**Which of the crystals that contain calcium has the entropy at 298 K we need**

Among 10 crystals that contain calcium, the aim was to find one whose entropy at 298 K is 31.32 J/(K·mol of atoms), give or take 1.00 J/(K·mol of atoms). Each candidate was calculated in turn with PET-OMAD-S, using UPET 0.3.1. For each candidate, the mean nearest-neighbour distance is known from earlier work, and I've listed it below.

```
candidate,structure,mean nearest-neighbour distance (Å)
CaSnB2O6,R-3,1.55
CaTl,CsCl type,3.31
CaGeBH,P3m1,1.72
CaZn2P2,P-3m1,2.50
SrCaRu4P4,Cmmm,2.49
CaPd2P2,Fmmm,2.47
CaCu2Si2,I4/mmm,2.51
Ca2Ge,antifluorite,3.08
Ca3Tl2Cd,P-3m1,3.27
Ca3MgS4,Pm-3m,2.77
```

Past results for crystals that contain calcium show the mean nearest-neighbour distance and entropy at 298 K rising together for the most part, with a larger mean nearest-neighbour distance generally meaning a higher entropy at 298 K. That shaped the order of the search.

First up was Ca3Tl2Cd, at 46.44 J/(K·mol of atoms). Being above the target, this pointed towards a smaller mean nearest-neighbour distance, so I took CaPd2P2 next, with a mean nearest-neighbour distance of 2.47 Å, and got 31.25 J/(K·mol of atoms). So this is the crystal in question, and the search ended after two runs.